Finding a crystal with a chosen minimum direct gap among crystals that contain arsenic

The question is which of 12 crystals that contain arsenic has a minimum direct gap of 0.236 eV, within 0.040 eV. The minimum direct gap is calculated with LDA in Elk 10.4.9, one candidate at a time. The crystal structures were relaxed beforehand with r2SCAN, not with the method used for these values.

The mean atomic mass of each candidate, known in advance, is listed here.

```
candidate    structure  mean atomic mass (u)
GaBAs2           P-4m2                 57.59
Al3SbAs2          P3m1                 58.76
Al4AsP3          I-42m                 34.47
Al3AsP2           Imm2                 36.30
Tl3AsSe3           R3m                132.14
Al2AsP           P-4m2                 39.96
Ga2AsP            P3m1                 61.34
AlAs       zinc blende                 50.95
AlGa2As2P         P3m1                 57.87
Al3InAs4         P-43m                 61.93
GaAs       zinc blende                 72.32
AlInAsP           Pmm2                 61.92
```

Earlier results for crystals that contain arsenic show that those with a higher mean atomic mass mostly have a smaller minimum direct gap. That is a useful guide when choosing the next candidate.

First up is AlGa2As2P, with a minimum direct gap of 0.856 eV. That is too high, so the next candidate should have a higher mean atomic mass: GaAs, with 72.32 u. It gives 0.229 eV. So this crystal is the one, found after two runs.